At which pressure does the lattice parameter c of BaSrHf2O6 (P4/mmm) reach 8.3201 Å, within 0.0080 Å? Calculations with PBE in Quantum ESPRESSO answer this. Values are available at 0, 2.5, 5, 7.5 and 10 GPa. Other settings have no entries.

The first run, at 0 GPa, gives 8.3584 Å. So far the result is too high. We know that pressure usually shortens the lattice parameters. This points to 5 GPa, which gives 8.2757 Å. A straight line through the last two runs reaches the target at about 2.3 GPa. The nearest available setting is 2.5 GPa. It gives 8.3158 Å. This matches the target of 8.3201 Å within the tolerance. The search stops after three runs.